The task is to find, among 13 crystals of space group R3m, a crystal with an elastic constant C11 of 44.69 GPa, within 10.00 GPa. Candidates are calculated one at a time with MACE-MPA-0 in MACE. Earlier calculations give the following values of volume per atom for the candidates.

```
candidate,volume per atom (Å³)
AlGaCO,12.308
Cd2AgAuSb2,24.692
LiGaTe2,30.489
ScBAsP,18.379
Li4ZnIn2Co,16.058
ZrSiC2,13.439
TaCo3CuW,12.585
CoNi2Ru2Si10,14.030
Sc3ZnGaCdO8,12.458
Si7Ge3,21.240
CoNiSi2Bi2,18.591
Mg2TeS,28.706
ZrMoCN,11.325
```

In earlier results for crystals of space group R3m, the elastic constant C11 is mostly lower when the volume per atom is larger. This relation is used to select the next candidate.

First, CoNi2Ru2Si10 is calculated. Its elastic constant C11 is 189.07 GPa. With the result too high, the search turns to a larger volume per atom. Si7Ge3, with 21.240 Å³, gives 155.84 GPa. This is above the target, so the next candidate has a larger volume per atom: Mg2TeS, with a volume per atom of 28.706 Å³. It gives 71.86 GPa. Too high. Moving to a larger volume per atom, the next candidate is LiGaTe2 (30.489 Å³), with a result of 41.81 GPa. The result agrees with the target of 44.69 GPa within the tolerance. The search ends with this crystal.